We look for the biaxial strain in the (001) plane that gives Ta (bcc) a mean nearest-neighbour distance of 2.8865 Å, within 0.0010 Å, using PBE calculations in VASP. The settings that can be run are -1.5, -0.75, 0, +0.75 and +1.5 %, and nothing in between.

A first calculation at +0.75 % yields 2.8802 Å.

So far the result is too low, and it is known that stretching a crystal usually moves its atoms apart. The search therefore continues with +1.5 % and obtains 2.8862 Å. This meets the target: at +1.5 % the value is 2.8862 Å, close enough to 2.8865 Å, after two runs in total.